The question here is which of 14 crystals of space group Pbam that contain oxygen has a lattice parameter a of 6.5716 Å, within 0.0500 Å. The lattice parameter a was calculated with PBE in VASP, for one candidate at a time.

The following table gives the known mean atomic mass of each candidate.

```json
[
  {"candidate": "Ba2SnO4", "mean atomic mass (u)": 65.34},
  {"candidate": "Sr2PbO4", "mean atomic mass (u)": 63.78},
  {"candidate": "Sr2HfO4", "mean atomic mass (u)": 59.68},
  {"candidate": "Sr2ZrO4", "mean atomic mass (u)": 47.21},
  {"candidate": "Ta2O5", "mean atomic mass (u)": 63.13},
  {"candidate": "Nb2O5", "mean atomic mass (u)": 37.97},
  {"candidate": "Ca2PbO4", "mean atomic mass (u)": 50.19},
  {"candidate": "V2O5", "mean atomic mass (u)": 25.98},
  {"candidate": "Ba2PbO4", "mean atomic mass (u)": 77.98},
  {"candidate": "Mg2SnO4", "mean atomic mass (u)": 33.05},
  {"candidate": "KCO2", "mean atomic mass (u)": 20.78},
  {"candidate": "Ca2V2O5", "mean atomic mass (u)": 29.12},
  {"candidate": "HfPbO3", "mean atomic mass (u)": 86.74},
  {"candidate": "Cd2SiO4", "mean atomic mass (u)": 45.27}
]
```

In earlier results for crystals of space group Pbam that contain oxygen, the mean atomic mass and the lattice parameter a mostly rise together, so that a higher mean atomic mass goes with a larger lattice parameter a. We use this to pick candidates. A first calculation for Sr2PbO4 gives 6.2291 Å. Since the result is too low, we moved to a higher mean atomic mass and calculated Ba2PbO4 (77.98 u), obtaining 6.5595 Å. That matches the target of 6.5716 Å, so this is the crystal sought, found after two runs.